Runs with PBE in GPAW were carried out on BaBiO3 (C2/m) to find the biaxial strain in the (100) plane that gives a density of 7.466 g/cm³, within 0.020 g/cm³. For this question, results can be obtained at 0, +1, +2 and +3 % only.

A first run was made at 0 %, giving 7.670 g/cm³. It is known that stretching a crystal usually lowers its density. As the current value is too high, +1 % is chosen for the next run, and a value of 7.570 g/cm³ is obtained. Drawing a straight line through the last two results gives about +2.0 % for the target. At +2 %, the nearest setting available, 7.468 g/cm³ was found. The value is accepted, since it falls within the tolerance of the target. The search ends after three runs.